Our aim is a minimum direct gap of 1.02 eV for TiMnO3 (R-3), within 0.02 eV, by choosing the biaxial strain in the (0001) plane. We find the right setting through PBEsol calculations done with VASP 6.6.1. Calculations can be run only at the settings -4.5, -3, -1.5 and 0 %.

We start with 0 % and obtain 1.26 eV. Too high at the first, end-of-range setting. That leaves settings on one side only. The next, −1.5 %, gives 1.16 eV.

By a linear estimate through the last two runs, the target lies near −3.6 %. The run at −3 %, the nearest available setting, gives 1.06 eV. That step helped, though not enough, so we continue to −4.5 %. The result there is 0.95 eV. The search ends without a matching setting. The settings −4.5 % and −3 % are neighbours, and the target of 1.02 eV lies between their results, but neither result falls within the tolerance. The closer of the two is −3 %, with 1.06 eV. A straight line between the two results would reach the target at about −3.5 %.